## Finding the biaxial strain in the (10-10) plane that sets the density of NaLiNb2O6 (R3)

For NaLiNb2O6 (R3), the biaxial strain in the (10-10) plane is changed until the density is 4.61 g/cm³, within 0.01 g/cm³. All runs are done with PET-OMAD-S in UPET. Only the values -1, -0.5, 0, +0.5 and +1 % can be sampled in the calculations.

The starting point is 0 %. It gives 4.54 g/cm³. The value so far is too low. We know that stretching a crystal usually lowers its density. The next run therefore used -0.5 %. It gave 4.57 g/cm³. The last two runs, joined by a straight line, point to about -1.17 %. At -1 %, the nearest available setting, the result is 4.61 g/cm³. This meets the target of 4.61 g/cm³ within the tolerance. The search ends.